# Choice of share of Sb replaced by As for a target volume per atom in Ga2SbP (P-4m2)

At what share of Sb replaced by As does Ga2SbP (P-4m2) have a volume per atom of 23.52 Å³, to within 0.20 Å³? I find out with calculations in the unnamed code, using PBE. I can only run calculations at the following settings: 0, 33.3, 66.7 and 100 %.

At 33.3 % the result is 24.14 Å³. Too high. To find the direction I need a second point, and at 0 % I obtain 25.18 Å³. A linear estimate from the last two runs puts the target near 53 %. I run at 66.7 %, the closest available setting, and get 23.16 Å³. No available setting meets the target. The neighbouring settings 33.3 % and 66.7 % give results on either side of 23.52 Å³, and neither is close enough. I report 66.7 % as the closest, with 23.16 Å³, and estimate by linear interpolation that the target would be reached at about 54 %.